**Searching crystals that contain zinc for a target elastic constant C33**

The search asks which of 10 crystals that contain zinc has an elastic constant C33 of 238 GPa, within 3 GPa. The elastic constant C33 is calculated with r2SCAN in the unnamed plane-wave code, one candidate at a time.

Earlier calculations give the volume per atom of each candidate, and these values are listed in the following table.

| candidate | volume per atom (Å³) |
|---|---|
| TiZnCu2S4 (I-42m) | 18.8 |
| MgZn2S3 (P3m1) | 20.6 |
| MgZn2Te3 (P3m1) | 30.2 |
| ZrZnAgC2 (I-4m2) | 18.9 |
| Mg2Zn2SeS3 (P3m1) | 21.9 |
| ZnAlInSe4 (I-4) | 25.7 |
| MgZn2Se3 (P3m1) | 23.9 |
| MgZn2O3 (P3m1) | 11.8 |
| Zn5CdTe6 (P3m1) | 29.6 |
| ZnCu2GeSe4 (I-42m) | 21.8 |

Since earlier results for crystals that contain zinc show that those with a larger volume per atom mostly have a lower elastic constant C33, the volume per atom served as a guide in choosing the next candidate.

Calculating ZnCu2GeSe4 first yields an elastic constant C33 of 93 GPa. The value falls short, so MgZn2O3 is calculated next, as its volume per atom of 11.8 Å³ is smaller. This gives 237 GPa. This crystal is the one that was looked for, and the search stopped here.